Which of the 10 crystals that contain gallium reaches a band gap of 1.20 eV, within 0.05 eV? The candidates are calculated in turn with PBEsol, using VASP. For each candidate, the mean nearest-neighbour distance has already been calculated. These values are collected in the following table.

| candidate | mean nearest-neighbour distance (Å) |
|---|---|
| GaN (NiAs type) | 2.1289 |
| Ga5InSb6 (R3) | 2.6588 |
| Sc2AlGa2N5 (C2/m) | 2.0642 |
| Ga2CuAgSe4 (I-42m) | 2.4205 |
| GaAgSe2 (P-4m2) | 2.4794 |
| GaIn2As3 (P3m1) | 2.5431 |
| Ga4InN5 (I-4m2) | 1.9725 |
| BaGaBH2O3 (P6_3/m) | 1.6604 |
| Al2Ga2SbAs3 (Fmm2) | 2.4802 |
| Ga2Mo (P6_3/mmc) | 2.5078 |

In earlier results for crystals that contain gallium, the mean nearest-neighbour distance and the band gap mostly move in opposite directions: a larger mean nearest-neighbour distance goes with a smaller band gap. This is used to select the next candidate.

We begin with GaIn2As3, which gives 0.00 eV. Since the value lies below the target, GaN follows, with its smaller mean nearest-neighbour distance of 2.1289 Å. It yields 1.19 eV. This crystal is therefore the one that was sought, and the search ends here.